### Finding the share of Ge replaced by C that gives Si5Ge3 (P-43m) a chosen bulk modulus

The question now is at which share of Ge replaced by C the bulk modulus of Si5Ge3 (P-43m) reaches 128.94 GPa, to within 4.00 GPa. I answer it with PET-OMAD-S calculations in UPET. Keep in mind that the only settings I am able to compute are 0, 33.3, 66.7 and 100 %.

My first calculation is at 0 %. It gives 79.69 GPa. Since the first run sat at the edge of the range and fell short, I can only move in one direction. I take 33.3 % and obtain 101.64 GPa.

A straight line through the last two runs reaches the target at about 75 %. The nearest setting available is 66.7 %, which gives 126.77 GPa. This is close enough to the target of 128.94 GPa, and the search ends after three runs.